## Tuning the maximum zone-centre vibration frequency of ZnS (zinc blende) by means of the share of S replaced by Se

For ZnS (zinc blende), we look for the share of S replaced by Se giving a maximum zone-centre vibration frequency of 215.0 cm⁻¹, accepting results within 6.0 cm⁻¹. The calculations use PET-MAD-S 1.6 in UPET. Runs are possible at 0, 25, 50 and 100 % and at no other setting.

We start at 25 %, which gives 306.9 cm⁻¹. Since the value is too high and one run gives no sense of direction, 0 % is tried next. The result is 322.8 cm⁻¹. Since the result moved away from the target, 100 %, on the opposite side, is tried next and gives 210.9 cm⁻¹. That is within the tolerance of the target value, and no further runs are needed. Interpolated between runs, the exact value of 215.0 cm⁻¹ corresponds to about 96.8 %.